Lattice parameter a of Cu (fcc) as a function of share of Cu replaced by Al

The question addressed here is at which share of Cu replaced by Al the lattice parameter a of Cu (fcc) comes to 3.915 Å within 0.020 Å. Calculations with PET-OMat-S in UPET provide the answer. Calculations are available only at the settings 0, 25, 75 and 100 %.

At 0 %, the initial run gives 3.612 Å. The value from the first run, made at the end of the available range, is too low. The search accordingly moves to the settings that remain on one side, beginning with 75 %, which gives 3.918 Å. This satisfies the tolerance, which concludes the search.